## Search for a specified transverse speed of sound in crystals of space group R3

The aim is to find, among 12 crystals of space group R3, one whose transverse speed of sound equals 2.903 km/s within 0.080 km/s. Candidates are calculated one at a time with PBEsol, using VASP.

Earlier calculations give the mean nearest-neighbour distance for every candidate, as listed in the following table.

```
candidate      mean nearest-neighbour distance (Å)
Al3InO6                                     1.8984
Ba3Al3Si2GeH3                               2.1426
ScAlGa2Se6                                  2.5348
YScAlInO6                                   1.9931
ScAl2BiO6                                   1.9553
MgHf2ZnO6                                   2.0281
YGa2InO6                                    2.0013
Ti2AlCuO6                                   1.9000
ScAlGa2S6                                   2.3935
Hf2ZnCdO6                                   2.0528
ScAlGaBiO6                                  1.9799
ScAlGa2O6                                   1.9218
```

Among crystals of space group R3, a larger mean nearest-neighbour distance mostly goes with a lower transverse speed of sound, according to earlier results. The search uses this trend.

YGa2InO6 is calculated first and gives a transverse speed of sound of 3.259 km/s. To lower the result, we select Ba3Al3Si2GeH3, with a larger mean nearest-neighbour distance of 2.1426 Å. Its value is 3.110 km/s. A straight line through the last two results puts the target at a mean nearest-neighbour distance of about 2.3389 Å. Of the remaining candidates, ScAlGa2S6 comes nearest (2.3935 Å), and it gives 2.878 km/s. With a result matching 2.903 km/s, this crystal is the one sought, identified after three runs.